Finding a target substitution energy among point defects in crystals that contain aluminium

We search among 11 point defects in crystals that contain aluminium for one with a substitution energy of 1.2 eV. A difference of 0.2 eV is allowed. Each candidate is calculated in turn with PBEsol in VASP.

For each candidate, earlier calculations provide the change in volume per atom. The following table collects them.

\begin{tabular}{lrrr}
\hline
candidate & crystal structure & defect & change in volume (\%) \\
\hline
Al2InN3 & P3m1 & Cd-doped, cell of 36 atoms & 2.3 \\
Al2InAsP2 & Imm2 & Cd-doped, cell of 30 atoms & -0.3 \\
Al3GaSb3As & R3m & Pb-doped, cell of 32 atoms & 2.4 \\
Al10WMo & P312 & Si-doped, cell of 48 atoms & -0.4 \\
Al2CuIr & P6\_3mc & Co-doped, cell of 32 atoms & -1.2 \\
Ta2AlC & P6\_3/mmc & Ge-doped, cell of 32 atoms & -0.2 \\
GaAlN2 & P3m1 & Si-doped, cell of 48 atoms & 0.3 \\
Al2SbAs & R3m & Sn-doped, cell of 28 atoms & -0.1 \\
LaAlO3 & R-3c & Cd-doped, cell of 40 atoms & 4.5 \\
AlInAs2 & P-4m2 & Se-doped, cell of 32 atoms & 0.9 \\
Al2GaInO6 & Cm & Cd-doped, cell of 30 atoms & 4.7 \\
\hline
\end{tabular}

Earlier results hold a useful hint for point defects in crystals that contain aluminium. Those with a larger change in volume per atom tend to have a higher substitution energy. So the change in volume per atom guides the search.

The search begins with Ge-doped Ta2AlC, which gives 0.3 eV. The value is below the target. Next comes Si-doped GaAlN2, whose change in volume per atom is larger at 0.3 %. The result is 2.4 eV. The straight line through the last two results reaches the target at a change in volume per atom of about 0.0 %, and Sn-doped Al2SbAs (-0.1 %) is closest among those left. It gives 1.1 eV. It is within the tolerance, so the search ends with this crystal.